It was to be found at which pressure the lattice parameter a of SrS (rock salt) comes to 5.80 Å, within 0.01 Å. For this, calculations were run with PBEsol in VASP 6.6.1. The settings at which runs are possible are limited to 0, 2, 4, 6 and 8 GPa.

A value of 5.98 Å was obtained from the first run, at 0 GPa. It is known that pressure usually shortens the lattice parameters. With the current value too high, the search was therefore moved to 4 GPa, where 5.85 Å was found. A linear estimate from the last two runs puts the target at about 5.5 GPa, so the nearest setting available, 6 GPa, was used next. It gave 5.80 Å. This agrees with the target of 5.80 Å within the tolerance. In total, three runs were made.